We seek, among 11 crystals that contain gallium, one with a shear modulus of 87.72 GPa (tolerance 3.00 GPa). Candidates are calculated one by one with PET-OMat-S in UPET 0.3.1. From earlier calculations, the formation energies of the candidates are as follows.

```
candidate    structure  formation energy (eV/atom)
AlGa2InSb4        Amm2                      -0.120
GaBSbP      I2_12_12_1                       0.064
Sc3AlGaN5           Cm                      -1.377
AlGa4P5            R3m                      -0.463
TiGaRu2         P4/mmm                      -0.578
GaCoAgAu          P4mm                       0.001
GaPb3            Fm-3m                       0.075
YGa9In2N12          P1                      -0.449
AlGaSbN             Pm                      -0.222
ScGaInN3          P3m1                      -0.535
ScAl2GaN4          R3m                      -1.074
```

Among crystals that contain gallium, a higher formation energy has mostly gone with a lower shear modulus in earlier results, and we use this to choose. The calculation for AlGa2InSb4, taken first, gives 24.21 GPa. The value is too low. Moving to a lower formation energy, ScAl2GaN4 (-1.074 eV/atom) gives 138.02 GPa. A linear estimate from the last two results gives a formation energy of roughly -0.652 eV/atom. The closest remaining candidate is TiGaRu2, at -0.578 eV/atom, which gives 89.17 GPa. We have found the crystal matching 87.72 GPa, after three runs.